## The density across crystals of space group P3m1 that contain germanium and the choice of a candidate

The task is to identify, among 10 crystals of space group P3m1 that contain germanium, a crystal whose density equals 8.046 g/cm³ within 0.200 g/cm³. Calculations are performed with LDA in Quantum ESPRESSO 7.5 for one candidate at a time.

Already available for every candidate is the mean atomic mass, listed in the following table.

| candidate | mean atomic mass (u) |
|---|---|
| GePbC2 | 75.96 |
| Si2Ge2SnC | 55.36 |
| Al2GePbI2 | 97.93 |
| GeSeS | 61.22 |
| HfTiGeO6 | 43.89 |
| Ta2GeSnC2 | 96.21 |
| Ge7C | 65.05 |
| BaAlGeH | 59.49 |
| SrGaGeH | 57.75 |
| NbCrGe | 72.51 |

In earlier results for crystals of space group P3m1 that contain germanium, those with a higher mean atomic mass have mostly shown a higher density too, and the selection of candidates relies on this.

As the first candidate we take HfTiGeO6. Its density comes out at 7.756 g/cm³.

Because the last result is too low, we move to SrGaGeH, whose mean atomic mass of 57.75 u is higher. The calculation yields 5.386 g/cm³.

With SrGaGeH the value moved in the wrong direction, so the mean atomic mass alone does not decide the result. Nevertheless, the search is continued. Since the result lies below the target, we turn to a crystal with a higher mean atomic mass, namely GePbC2 at 75.96 u. It gives 8.848 g/cm³.

From the last two results on a straight line, the target lies at about 71.74 u in mean atomic mass. The run on NbCrGe (72.51 u) gives 8.034 g/cm³.

With this value inside the tolerance, the crystal sought has been found, and the search ends after four runs.